**Searching crystals of space group P1 for a chosen bulk modulus**

We look for a crystal among 14 crystals of space group P1 whose bulk modulus is 72 GPa, within 4 GPa. The bulk modulus is calculated with SevenNet-0, using SevenNet, for one candidate after the other. The table below collects the mean nearest-neighbour distance of the candidates, taken from earlier calculations.

| candidate | mean nearest-neighbour distance (Å) |
|---|---|
| SrCa3In2Pd4 | 2.878 |
| Li2Al2SiGe3O12 | 1.764 |
| Be2SiGeAs2P2 | 2.229 |
| Na6Li2HfO6 | 2.118 |
| Y2Al2GaInN6 | 2.002 |
| Si3GeN4O2 | 1.691 |
| ScAlGa4In2O12 | 1.906 |
| ZnCd2HgS4 | 2.472 |
| Li3AlGa2SO5 | 1.995 |
| NaLi7HfO6 | 1.968 |
| Hf3WO8 | 2.081 |
| TiSiGe2N4O2 | 1.750 |
| Sc2GaInO6 | 2.003 |
| Al3GaIn2P2N4 | 2.049 |

Earlier results for crystals of space group P1 show that those with a larger mean nearest-neighbour distance mostly have a lower bulk modulus. We use this to guide the choice of the next candidate. First, we calculate Li3AlGa2SO5. The result is 108 GPa. That is too high. Moving to a larger mean nearest-neighbour distance, we take Be2SiGeAs2P2, whose mean nearest-neighbour distance is 2.229 Å. Its result is 69 GPa. The search ends here, as this crystal matches what we were looking for.